Screening crystals of four elements for a wanted minimum direct gap

This search covers 12 crystals of four elements and looks for a minimum direct gap of 3.38 eV within 0.20 eV, using LDA as implemented in VASP for one candidate after another. The atomic positions and cell shapes used here were obtained earlier with PBEsol. The table below lists the mean atomic mass of each candidate, which is already known.

```json
[
  {"candidate": "AlGa2In2P5", "structure": "R3m", "mean atomic mass (u)": 55},
  {"candidate": "CsHClF", "structure": "Ima2", "mean atomic mass (u)": 47},
  {"candidate": "LiMg5O3F5", "structure": "R3m", "mean atomic mass (u)": 19},
  {"candidate": "BaCdAsF", "structure": "P4/nmm", "mean atomic mass (u)": 86},
  {"candidate": "BaLaBiI8", "structure": "C2", "mean atomic mass (u)": 136},
  {"candidate": "ScGaIn2O6", "structure": "R3", "mean atomic mass (u)": 44},
  {"candidate": "La2HfZnO6", "structure": "Fm-3m", "mean atomic mass (u)": 62},
  {"candidate": "LaLuIn2O6", "structure": "R32", "mean atomic mass (u)": 64},
  {"candidate": "ZrCu2WO6", "structure": "R-3", "mean atomic mass (u)": 50},
  {"candidate": "AlGaIn2O6", "structure": "R3", "mean atomic mass (u)": 42},
  {"candidate": "Mg2ZrSiO6", "structure": "Pmm2", "mean atomic mass (u)": 26},
  {"candidate": "LaScSi2O7", "structure": "C2", "mean atomic mass (u)": 32}
]
```

A useful guide for crystals of four elements: in earlier results, a higher mean atomic mass mostly came with a smaller minimum direct gap. We choose candidates with this in mind.

We start with AlGa2In2P5, which gives 0.79 eV. That is too low, so next we take a crystal with a lower mean atomic mass: LiMg5O3F5, whose mean atomic mass is 19 u. It gives 3.84 eV. From the two latest results, a straight line gives a mean atomic mass of roughly 24 u. Among those left, Mg2ZrSiO6 is nearest with 26 u, and its result is 3.16 eV. No crystal was found in this search. The rule we followed, read together with the values calculated so far, puts the mean atomic mass of the wanted crystal between 19 u and 26 u. We have no untried candidate in that interval, so the search stops. Of everything computed, Mg2ZrSiO6 came nearest, with 3.16 eV.